Among 13 crystals of space group P3m1, one with an elastic constant C33 of 196.71 GPa within 10.00 GPa is searched for. Each candidate is calculated in turn with SevenNet-0 using SevenNet. For each candidate, the volume per atom from previous calculations is shown in the table below.

```
candidate    volume per atom (Å³)
TiWN                       11.945
Zn2SeS                     21.918
MgMnO2                     13.214
GaInCuAgO4                 13.373
TaNbN                      13.743
Al4Bi2SbP                  29.014
Zn3Cd3Se2S4                24.327
SiGe11                     23.422
MgCd2CoO4                  14.550
Si5SnC6                    11.480
Cu2AgRu                    14.040
Hg6SeS5                    27.740
In2Co2NiAu                 15.181
```

For crystals of space group P3m1, earlier calculations indicate that the elastic constant C33 is mostly lower where the volume per atom is larger. Candidates are selected with this in mind.

First, Zn2SeS is calculated. Its elastic constant C33 is 111.24 GPa. This is too low, so a crystal with a smaller volume per atom is taken next: MgCd2CoO4, with 14.550 Å³. It gives 145.67 GPa. Since the value is too low, TiWN is calculated next for its smaller volume per atom of 11.945 Å³. The result is 535.67 GPa. A straight line through the last two results puts the target at a volume per atom of about 14.209 Å³. Cu2AgRu comes nearest among those left (14.040 Å³) and gives 167.76 GPa. From a straight line through the two latest results, a volume per atom of about 13.875 Å³ is expected. Of the remaining crystals, TaNbN (13.743 Å³) is nearest, giving 432.41 GPa. The search was ended without a match. From the results obtained and the rule applied in the search, the wanted crystal is expected to have a volume per atom between 13.743 Å³ and 14.040 Å³, but none of the untried candidates falls in this range. The closest value was found for Cu2AgRu, at 167.76 GPa.